This search looks for the share of H replaced by I that gives LiH (rock salt) a volume per atom of 25.16 Å³, with a tolerance of 0.90 Å³. All runs use PET-OMAD-S in UPET. Runs are available only at 0, 25, 50, 75 and 100 %.

Starting at 25 % gives a value of 15.70 Å³.
This is too low, and one run does not show which way to go. A second run at 75 % gives 23.32 Å³.
Continuing in the same direction, the next run at 100 % gives 25.65 Å³.
This meets the target of 25.16 Å³ within the tolerance, and the search stops after three runs.